## Y2TaN3O (Immm): the pressure that gives a chosen lattice parameter c

The lattice parameter c of Y2TaN3O (Immm) should reach 12.0596 Å within 0.0100 Å. The pressure is varied to find the point. Method: HSE06, program: the unnamed code. The choice is limited to 0, 5, 10 and 15 GPa. Runs at other settings are not possible.

The first run is at 0 GPa. It gives 12.2380 Å.

Current value: too high. Since pressure usually shortens the lattice parameters, the search moves toward 10 GPa. The run at 10 GPa gives 12.0560 Å.

The value is within the tolerance. The target was 12.0596 Å. Runs made: two runs.